### Picking one of the crystals that contain copper by its minimum direct gap

There are 15 crystals that contain copper to choose from. The target is a minimum direct gap of 0.706 eV, with a tolerance of 0.070 eV. The candidates are calculated one after another with LDA in GPAW 26.7.0.

For each candidate, the mean nearest-neighbour distance is already known from earlier work. The table shows these values.

| candidate | mean nearest-neighbour distance (Å) |
|---|---|
| CuScO2 (P6_3/mmc) | 1.872 |
| TaCu3Se4 (P-43m) | 2.366 |
| GaCu2BS4 (I-42m) | 2.053 |
| TaCu3Se2S2 (Cmm2) | 2.321 |
| CuBTe2 (I-42d) | 2.319 |
| CuBS2 (I-42d) | 1.999 |
| BaCuSeF (P4/nmm) | 2.528 |
| ScCuS2 (P3m1) | 2.300 |
| NaCuTe (P4/nmm) | 2.785 |
| BaCu2S2 (I4/mmm) | 2.514 |
| CuBSe2 (I-42d) | 2.131 |
| Al3CuAs2Se2 (P-4m2) | 2.402 |
| AlCuSeS (R3m) | 2.250 |
| CuPN2 (I-42d) | 1.747 |
| GaCuO2 (R-3m) | 1.866 |

We use a trend to guide the search. For crystals that contain copper, earlier results link a larger mean nearest-neighbour distance to a smaller minimum direct gap in most cases.

1. The first candidate is CuPN2. Its minimum direct gap comes out as 2.079 eV.
2. This result is too high. So the next candidate should have a larger mean nearest-neighbour distance. I chose TaCu3Se2S2, with a mean nearest-neighbour distance of 2.321 Å. It gives 2.065 eV.
3. The value lies above the target. A crystal with a larger mean nearest-neighbour distance is therefore next. This is NaCuTe, at 2.785 Å. The result is 0.731 eV.

This crystal meets the target. No further candidates need to be checked.